For ZrAlB4 (Pmmm), the biaxial strain in the (001) plane is varied until the density is 4.55 g/cm³ within 0.01 g/cm³. All runs use PET-MAD-S 1.6 in UPET. No settings other than -1, 0, +1 and +2 % are available for runs.

Starting at 0 % gives 4.63 g/cm³. So far the result is too high, and because stretching a crystal usually lowers its density, the search moves to +1 %: 4.56 g/cm³. This meets the target within the tolerance. The search ends after two runs.